Finding the strain along [001] under uniaxial stress that gives Al3BP2N2 (P-4m2) the wanted band gap

For Al3BP2N2 (P-4m2), we search for the strain along [001] under uniaxial stress that gives a band gap of 0.540 eV, within 0.020 eV. Each run uses r2SCAN in GPAW 26.7.0. We can run the calculations only at 0, +0.8, +1.6 and +2.4 %.

We begin with 0 %, which gives 0.751 eV. We begin at the edge of the range and get a value that is too high. This leaves one direction open, so we continue with +0.8 % and obtain 0.661 eV.

A straight line through the last two points meets the target at roughly +1.88 %. At +1.6 %, the nearest setting, we get 0.573 eV. The direction is right but the step falls short. A run at +2.4 % gives 0.486 eV. The search ends without a match. The neighbouring settings +1.6 % and +2.4 % bracket 0.540 eV, yet both results miss the tolerance. +1.6 % comes closest at 0.573 eV, and linear interpolation between the two puts the target at about +1.90 %.